In this part I wanted to find out at which biaxial strain in the (11-20) plane the density of states near the Fermi level of TiCo6Ge6 (P6/mmm) reaches 0.806 states/eV per atom, within 0.006 states/eV per atom. To answer this I ran calculations with PBE in CP2K. I could only run the calculations at -2, -1, 0, +1 and +2 %.

I started at 0 % and got 0.850 states/eV per atom. With the value too high and only one point so far, I needed a second run to see the trend. At −1 % I got 0.825 states/eV per atom.

The straight line through the two most recent points meets the target at about −1.8 %, so I chose −2 % as the nearest possible setting. This gave 0.807 states/eV per atom. Since this lies within the tolerance, I took it as the final result and stopped.